Here we look for a crystal among 10 crystals of two elements with a maximum zone-centre phonon frequency without LO shift of 122.8 cm⁻¹, within 20.0 cm⁻¹, calculating the maximum zone-centre phonon frequency without LO shift with HSE06 in the unnamed plane-wave code candidate by candidate. The table below lists the volume per atom of each candidate, taken from earlier calculations.

<table>
<tr><th>candidate</th><th>volume per atom (Å³)</th></tr>
<tr><td>In2Pt (antifluorite)</td><td>21.90</td></tr>
<tr><td>GeO2 (rutile)</td><td>9.27</td></tr>
<tr><td>PtRh (P4/nmm)</td><td>14.32</td></tr>
<tr><td>RhSn (NiAs type)</td><td>18.81</td></tr>
<tr><td>Ti2V (Cmcm)</td><td>15.72</td></tr>
<tr><td>Cu2Sn3 (P-3m1)</td><td>21.35</td></tr>
<tr><td>Ti2N (I4_1/amd)</td><td>12.37</td></tr>
<tr><td>NiMo (Pmma)</td><td>12.72</td></tr>
<tr><td>Ba3Ni (Cmmm)</td><td>50.75</td></tr>
<tr><td>Al7Ru (Cmmm)</td><td>15.05</td></tr>
</table>

Earlier results for crystals of two elements show that those with a larger volume per atom mostly have a lower maximum zone-centre phonon frequency without LO shift, which helps guide the choice.

The first crystal calculated is Al7Ru. Its maximum zone-centre phonon frequency without LO shift is 371.7 cm⁻¹. Since the result is above the target, a crystal with a larger volume per atom comes next. Cu2Sn3, at 21.35 Å³, gives 151.7 cm⁻¹. A straight line through the last two results puts the target at a volume per atom of about 22.18 Å³. Of the candidates left, In2Pt comes nearest, at 21.90 Å³, and gives 136.6 cm⁻¹. The result falls within the tolerance, so this crystal is the answer and no more candidates need checking.